The 9 crystals of space group P4_2/mnm considered here are calculated one at a time with r2SCAN in VASP 6.6.1, until one gives a Grüneisen parameter of 0.921 within 0.009.

For each candidate, the shear modulus has already been calculated. The values are as follows.

| candidate | shear modulus (GPa) |
|---|---|
| Ge | 38.18 |
| AlN | 108.16 |
| CdO | 11.90 |
| GaN | 89.02 |
| InP | 23.69 |
| GaP | 42.27 |
| AlAs | 23.21 |
| MgO | 41.31 |
| BeO | 138.22 |

In earlier results for crystals of space group P4_2/mnm, those with a higher shear modulus have mostly shown a larger Grüneisen parameter. The search makes use of this.

1. The search begins with AlN, which gives 0.729.
2. With the result below the target, BeO follows, having a shear modulus of 138.22 GPa, which is higher. Its result is 0.926.

That result is within the tolerance, and this crystal is therefore the one sought.